Which of 15 crystals that contain aluminium has an effective hole mass of 0.468 mₑ, within 0.070 mₑ? To find out, we calculate the effective hole mass with PBE in VASP 6.6.1, one candidate at a time. The minimum direct gap of every candidate is known from previous calculations. Here they are:

```
candidate    structure  minimum direct gap (eV)
Al5Sb4As           I-4                    1.279
YSc2AlO6           R32                    3.429
Al4BiSb3         P-4m2                    0.762
LaScAl2O6        P-3m1                    3.885
Al6SbAs4P           Cm                    1.401
Al4GaAs5           R3m                    1.122
Al3GaO6             Pm                    3.148
CaZrAl2O6       P4/mmm                    2.408
AlGa3As2P2         R3m                    0.955
AlGaCu2Te4         I-4                    0.524
AlGa2In3N6        P3m1                    0.296
Al4As3P           P3m1                    1.701
AlIn6P7            R3m                    0.667
Al2GaIn2As5         Cm                    0.368
La2LuAlO6         P3m1                    2.585
```

For crystals that contain aluminium, earlier results show that minimum direct gap and effective hole mass tend to rise together: a larger minimum direct gap mostly means a larger effective hole mass. We use this to pick the next candidate. The first candidate is AlGaCu2Te4, with an effective hole mass of 0.155 mₑ. The result is below the target, so we turn to a crystal with a larger minimum direct gap, namely Al4GaAs5 (1.122 eV), which gives 0.188 mₑ. The value lies below the target. A crystal with a larger minimum direct gap should help, so Al6SbAs4P (1.401 eV) is next, giving 0.239 mₑ. On a straight line through the last two results, the target falls at a minimum direct gap of about 2.654 eV. So we try La2LuAlO6, the closest one left at 2.585 eV, and get 2.529 mₑ. A straight line through the last two results puts the target at a minimum direct gap of about 1.519 eV. Of the crystals left, Al4As3P comes closest, at 1.701 eV, and it gives 0.304 mₑ. That is too low, so the next pick has a larger minimum direct gap: CaZrAl2O6, at 2.408 eV. It gives 0.782 mₑ. After six runs, the search comes up empty. Going by the results so far and the rule that guided the search, the crystal we want should have a minimum direct gap between 1.701 eV and 2.408 eV, yet none of the remaining candidates falls in that window. The closest result was that of Al4As3P, at 0.304 mₑ.